A search among crystals of space group P-1 for a crystal with a given band gap

Among 11 crystals of space group P-1, we seek one whose band gap equals 1.19 eV within 0.08 eV. The band gap is computed with HSE06+D3 in VASP, for a single candidate per run.

Previous calculations provide the mean nearest-neighbour distance of all candidates, and we summarise them in the table that follows.

\begin{tabular}{lr}
\hline
candidate & mean nearest-neighbour distance (Å) \\
\hline
ZrHfTi2S8 & 2.44 \\
PTeH2C8F3 & 1.36 \\
GaHgCl4 & 2.24 \\
HC4IN & 1.37 \\
H5C5SN3 & 1.18 \\
PbH22C16Br6N2F2 & 1.33 \\
TeH5C9ClO & 1.28 \\
ZnH14C14N2Cl2O & 1.23 \\
NbS3 & 2.23 \\
H2C9S2N2Cl2 & 1.37 \\
Bi4Sb2Te3Se4S2 & 2.78 \\
\hline
\end{tabular}

Among crystals of space group P-1, a larger mean nearest-neighbour distance mostly goes with a smaller band gap, as earlier results show. We use this to choose which candidate to calculate.

For TeH5C9ClO, the first candidate, the band gap is 1.56 eV.

The value exceeds the target. A candidate with a larger mean nearest-neighbour distance is HC4IN (1.37 Å), and its result is 2.03 eV.

Against expectation, the value for HC4IN moved away from the target. We keep in mind that the mean nearest-neighbour distance is only a rough guide and carry on. Since we are above the target, we move to a larger mean nearest-neighbour distance. NbS3, at 2.23 Å, gives 1.17 eV.

The search is complete: this is the crystal we were after, found after three runs.